# Ga6Sb5As (Cm) and the share of Ga replaced by In needed for a target Debye temperature

At which share of Ga replaced by In does the Debye temperature of Ga6Sb5As (Cm) reach 194.2 K, within 3.0 K? Calculations with PET-OMat-S in UPET 0.3.1 answer this. Each candidate setting must come from this list: 16.7, 50, 83.3 and 100 %.

The first run, at 50 %, gives 214.2 K. This exceeds the target. A second setting, 100 %, tells us more: it gives 186.8 K. Drawing a straight line through the two latest points puts the target near 86 %. At 83.3 %, the nearest setting we can use, the value is 194.8 K. That meets the target of 194.2 K within the tolerance, so no further runs are needed.

For reference, the table gathers all of these runs in the order they happened.

```
share replaced (%),elastic Debye temperature (K)
50,214.2
100,186.8
83.3,194.8
```